Target: a transverse speed of sound of 4.1 km/s for AlP (zinc blende), with a tolerance of 0.1 km/s. The setting to vary is the share of Al replaced by In, and the calculations use GFN1-xTB in tblite. We can only run the calculations at 0, 25, 50 and 100 %.

The search opens with a run at 50 %, which gives 2.9 km/s. That is too low. One run does not show which way to go, so a second run follows at 0 %. It gives 4.0 km/s. This is within the tolerance, so the search ends here.